## InP (zinc blende): which biaxial strain in the (110) plane gave the volume per atom we were after

We used UPET 0.3.1 with PET-MAD-S 1.6 to work out which biaxial strain in the (110) plane gave InP (zinc blende) a volume per atom of 26.151 Å³, allowing 0.060 Å³ either way. Only the settings -1.2, 0, +1.2 and +2.4 % are admissible for the calculations.

At 0 %, the starting point, the calculation gave 25.708 Å³. Since stretching a crystal usually gives it more volume, and our value was too low, we went to +2.4 % next. It came out at 26.529 Å³.

Going by a straight line through the two latest results, the target sat at roughly +1.3 %. The closest setting on offer was +1.2 %, which came out at 26.110 Å³. With 26.110 Å³ at +1.2 %, the target was met. That took three runs in total.

The table below lists every run described above, in the order they were made.

| strain (%) | volume per atom (Å³) |
|---|---|
| 0 | 25.708 |
| 2.4 | 26.529 |
| 1.2 | 26.110 |